# Search over thickness of a film with (110) faces for a prescribed mean nearest-neighbour distance in MgO (zinc blende)

Target: a mean nearest-neighbour distance of 1.9226 Å (tolerance 0.0020 Å) for MgO (zinc blende), adjusted through the thickness of a film with (110) faces. Method: PBE, VASP 6.6.1. The computed settings are restricted to 6.5, 11.4, 16.3 and 21.2 Å.

At 11.4 Å, the first calculation yields 1.9541 Å.

Since the result exceeds the target and one run does not indicate the direction, a second calculation was made at 6.5 Å. It yields 1.9232 Å.

The deviation from the target of 1.9226 Å is within the tolerance, and the search ends after two runs.